### Progress report: searching crystals that contain titanium for a chosen bulk modulus

Using PET-MAD-S 1.6 in UPET, we calculate the bulk modulus of 12 crystals that contain titanium one at a time until we find one at 234.70 GPa, within 5.00 GPa. Previous calculations supply the mean nearest-neighbour distance of each candidate. They are summarised in the following table.

```
candidate      structure  mean nearest-neighbour distance (Å)
Ti2TaMo3          P4/mmm                               2.7587
TiAl5Ru6            Cmmm                               2.5873
TiTaSi2Ge2            C2                               2.5749
Zr2Ti2NbWN6         P3m1                               2.1792
TiGaAgRu           I-4m2                               2.6645
Hf2TiTaNbC5         Imm2                               2.2252
ZrTiSn2           Pmn2_1                               2.8218
TiIrSi2           P2_1/m                               2.4271
TiVSiGe               Pm                               2.5287
HfTi2CN2            I4mm                               2.1180
TiPtGe2           Pmn2_1                               2.5655
ZrHf2TiCu4Si8       I4mm                               2.5078
```

Within crystals that contain titanium, earlier results link a larger mean nearest-neighbour distance to a lower bulk modulus in most cases. This relation shapes the choice of candidates.

1. We started with TiIrSi2, which gives 170.52 GPa.
2. The target lies higher, so we went to a crystal with a smaller mean nearest-neighbour distance: HfTi2CN2, at 2.1180 Å, which gives 244.03 GPa.
3. The last two results define a straight line that reaches the target at a mean nearest-neighbour distance of about 2.1572 Å. Among those left, Zr2Ti2NbWN6 is closest (2.1792 Å), and its result is 231.23 GPa.

This crystal meets the target within the tolerance, so no further candidates were needed after three runs.